Which pressure brings the density of Ba2SnO4 (I4/mmm) to 6.686 g/cm³, within 0.010 g/cm³, was established by successive PET-MAD-S 1.6 calculations with UPET. Only the settings 0, 1.5, 3 and 4.5 GPa can be examined, as the runs are restricted to these values.

The first calculation, at 0 GPa, gives 6.598 g/cm³.

Because pressure raises the density, a result that is too low points to the side of the range where 1.5 GPa lies, and the run at that setting gave 6.689 g/cm³.

This lies within the tolerance, and the search ended there.

An interpolation between the calculated points places an exact value of 6.686 g/cm³ near 1.45 GPa.